## Lattice parameter a of HfO2 (P4_2/nmc) as a function of pressure

This section describes a search for the pressure that brings the lattice parameter a of HfO2 (P4_2/nmc) to 3.5299 Å, within a tolerance of 0.0020 Å. All runs used LDA in the unnamed plane-wave code. Runs could be performed only at 0, 2, 4 and 8 GPa.

The first run, at 4 GPa, gives 3.5215 Å. At this point the value is too low. It is known that pressure usually shortens the lattice parameters. Following this, we chose 2 GPa, which gives 3.5296 Å. The result falls within the tolerance, which completes the search after two runs.